The task is to pick, from 13 crystals of space group Cmmm that contain oxygen, the one whose band gap is 2.06 eV within 0.10 eV. We work through the candidates one by one, using LDA in CP2K 2026.2. The following table collects the volume per atom of each candidate from earlier calculations.

```
candidate,volume per atom (Å³)
TiGeO4,9.615
CaZnO2,14.582
InMoO4,11.843
Mg3ZnO4,9.310
ZrSi3O8,8.835
BiVO4,12.467
Si3SnO8,8.608
VInO4,10.999
ZnCdO2,14.165
Mg5ZnO6,9.295
MoSeO4,11.298
ZrTiO4,11.228
ZrSiO4,10.053
```

Earlier results for crystals of space group Cmmm that contain oxygen show that those with a larger volume per atom mostly have a smaller band gap. We can use this to guide our choice.

To begin, we take ZnCdO2, which gives 0.00 eV. We are below the target, so we go to ZrTiO4, whose volume per atom of 11.228 Å³ is smaller. This gives 2.07 eV. This lies within the tolerance, so the search ends with this crystal.